Our goal: tune the thickness of a film with (110) faces until the density of states near the Fermi level of YCu (CsCl type) comes to 0.721 states/eV per atom, to within 0.020 states/eV per atom. Each run is a PBEsol calculation done in Quantum ESPRESSO 7.5. The settings we can run are 4.8, 7.3, 9.7 and 12.1 Å, and those are the only ones available to us.

First we try 9.7 Å. The result is 0.826 states/eV per atom.
That is too high, and from one run we can't tell which way to go. So we try 7.3 Å as well, which gives 0.865 states/eV per atom.
Wrong direction. We turn around and try 12.1 Å, which gives 0.729 states/eV per atom.
We can stop here. The run at 12.1 Å gives 0.729 states/eV per atom, close enough to 0.721 states/eV per atom, and the search took three runs.